### The minimum direct gap of crystals that contain lead: a search for a given value

Of 12 crystals that contain lead, the aim was to identify one with a minimum direct gap of 2.74 eV, to within 0.08 eV. The minimum direct gap was obtained with PBE in VASP 6.6.1, candidate by candidate. Values of the formation energy for all candidates came from earlier calculations and are shown below.

```
candidate,structure,formation energy (eV/atom)
ZnSnPb4Te6,P-3m1,-0.3290
BaTi2PbO6,Pmm2,-2.7157
YTaPb2O6,Amm2,-2.3426
PtPbBr6,R-3m,-0.6237
BaTi2PbO6,Amm2,-2.7086
ZrPbSe3,P4mm,-0.8533
Sc2HfPbO6,Pmn2_1,-2.9870
CdPbS2,Pmn2_1,-0.5140
Sr2HfPbO6,Amm2,-2.4874
SnPbO3,C2/m,-1.4007
GePbB2O6,R-3,-1.9526
Zn5PbSe6,P3m1,-0.6209
```

Earlier results for crystals that contain lead showed that those with a higher formation energy mostly had a smaller minimum direct gap, and this guided the choice of candidates. The search began with Sc2HfPbO6, which gave 3.15 eV. To bring the value down, the search moved to a higher formation energy: BaTi2PbO6 (Amm2), with -2.7086 eV/atom, gave 2.78 eV. The search therefore ended with this crystal, which came within the tolerance of the target.